Target: a density of states near the Fermi level of 0.830 states/eV per atom for NbSeS (sheet), tolerance 0.010 states/eV per atom. Variable: share of Nb replaced by Bi. Calculations: GFN1-xTB in tblite. The set of permitted settings is 0, 8.33, 14.29 and 25 %. Runs outside this set are not possible.

The search starts at 8.33 %, which gives 0.890 states/eV per atom.

With the value too high and no direction yet known, the next setting is 14.29 %. Result: 0.831 states/eV per atom.

The target of 0.830 states/eV per atom is met within tolerance, and the search stops here.